The aim is to identify, among 12 crystals of space group P-4m2, one with a longitudinal speed of sound of 5.0 km/s within 0.1 km/s, and to this end the candidates are calculated one at a time with SevenNet-l3i5 in SevenNet 0.13.0.

Already known for each candidate is the mean atomic mass, which the following table lists.

```
candidate	mean atomic mass (u)
GaInP2	61.6
GaInAs2	83.6
GaInN2	53.1
In4Sb3P	106.9
Zn2SeS	60.4
ZnSnAs2	83.5
Al3GaSb2P2	57.0
Si3Ge	39.2
Ge3Pb	106.3
GaInSb2	107.0
MnCoCu3Pd3	78.0
GaInBi2	150.6
```

Among crystals of space group P-4m2, a higher mean atomic mass has mostly gone together with a lower longitudinal speed of sound in earlier results, which provides a guide for the search. The search opens with GaInBi2, for which the longitudinal speed of sound comes to 2.7 km/s. This falls short of the target, and the search therefore turns to a crystal with a lower mean atomic mass, namely ZnSnAs2 (83.5 u). Its result is 3.8 km/s. With the value too low, the next choice is GaInN2, which has a lower mean atomic mass of 53.1 u and gives 6.1 km/s. A straight line through the last two results puts the target at a mean atomic mass of about 67.6 u. Among the remaining candidates, GaInP2 comes nearest, with 61.6 u, and it gives 5.1 km/s. It follows that this is the crystal being looked for, found after four runs.